Adjusting the biaxial strain in the (0001) plane to obtain a chosen density for SiGe3O8 (R-3)

At which biaxial strain in the (0001) plane does the density of SiGe3O8 (R-3) come to 6.035 g/cm³, within 0.020 g/cm³? This is determined here by calculations with MACE-MPA-0, carried out in MACE 0.3.16. Only the settings -1.2, 0, +1.2 and +2.4 % were available for the runs.

The first run, at −1.2 %, gives 6.086 g/cm³. At this point the result is too high. It is known that stretching a crystal usually lowers its density. This points the search toward 0 %, where the value is 5.987 g/cm³. Both neighbouring settings, −1.2 % and 0 %, miss the tolerance, although the target of 6.035 g/cm³ lies between their results. The search therefore reports 0 % as the closest, with 5.987 g/cm³. Interpolating linearly between the two results gives an estimate of about −0.6 %.